### Locating a target effective electron mass among crystals that contain gallium

The task is to pick, from 11 crystals that contain gallium, a crystal with an effective electron mass of 0.40 mₑ within 0.01 mₑ. We calculate the effective electron mass with r2SCAN in VASP, one candidate at a time. Earlier calculations give the minimum direct gap for every candidate, as listed in the following table.

<table>
<tr><th>candidate</th><th>minimum direct gap (eV)</th></tr>
<tr><td>GaB2As2P (P3m1)</td><td>1.58</td></tr>
<tr><td>Al2GaIn5Te8 (C2)</td><td>1.01</td></tr>
<tr><td>GaAg2BiS4 (I-42m)</td><td>1.20</td></tr>
<tr><td>Al2GaIn3N6 (P3m1)</td><td>0.58</td></tr>
<tr><td>Al3GaO6 (R3)</td><td>5.82</td></tr>
<tr><td>ScGa2InN4 (P2/m)</td><td>1.37</td></tr>
<tr><td>Al2GaB3P6 (P3m1)</td><td>1.08</td></tr>
<tr><td>AlGa3Sb4 (Cm)</td><td>0.44</td></tr>
<tr><td>YGaO3 (P6_3/mmc)</td><td>3.53</td></tr>
<tr><td>YGaInN3 (Imm2)</td><td>1.17</td></tr>
<tr><td>AlGa3SbAs3 (Amm2)</td><td>0.68</td></tr>
</table>

The choice is guided by a trend seen in earlier results for crystals that contain gallium: a larger minimum direct gap mostly comes with a larger effective electron mass. The search opens with Al2GaIn3N6, whose effective electron mass is 0.14 mₑ. Since the result is too low, we move to YGaO3, whose minimum direct gap of 3.53 eV is larger. Its result is 0.37 mₑ. Being below the target, this points to a larger minimum direct gap, so we try Al3GaO6 at 5.82 eV. It yields 0.40 mₑ. This is the crystal that was sought, so the search ends here.